# The effective electron mass of crystals of space group Cmme compared with a target value

Which of 9 crystals of space group Cmme has an effective electron mass of 0.471 mₑ, within 0.010 mₑ? The effective electron mass is calculated for one candidate at a time, with PBEsol in VASP. For each candidate, the band gap had already been calculated. These values are collected in the table below.

| candidate | band gap (eV) |
|---|---|
| LiAuO | 1.1 |
| NaAuO | 1.6 |
| LiCuO | 1.0 |
| Li3AgSe2 | 1.1 |
| YSc2InN4 | 0.6 |
| AgAuO | 0.4 |
| Mg3AsP | 0.4 |
| NaLi3Se2 | 1.6 |
| Li3AuSe2 | 1.3 |

A trend known from earlier results for crystals of space group Cmme was used: a larger band gap mostly goes with a larger effective electron mass.

1. First, Mg3AsP is calculated, giving an effective electron mass of 0.285 mₑ.
2. Since the value is too low, a candidate with a larger band gap is chosen. LiCuO (1.0 eV) gives 0.472 mₑ.

The target 0.471 mₑ is thereby met, so this crystal was taken as the one looked for.